### Finding the strain along [001] under uniaxial stress that gives GaInSbN (Pmc2_1) a chosen uniaxial stress

We want the strain along [001] under uniaxial stress that brings the uniaxial stress of GaInSbN (Pmc2_1) to -1.3 GPa. A deviation of up to 0.3 GPa is accepted. The runs use r2SCAN, in the unnamed plane-wave code. Only a fixed set of settings is allowed: -2, -1, +1 and +2 %.

A first calculation at +1 % gives 1.3 GPa. The result so far is too high. Physics gives a guide here: more stretching needs more tensile stress. Following it, we choose -2 % and obtain -2.5 GPa. A straight line through the last two runs reaches the target at about -1.1 %. The nearest setting available is -1 %. It gives -1.3 GPa. This is within the tolerance, so the search ends.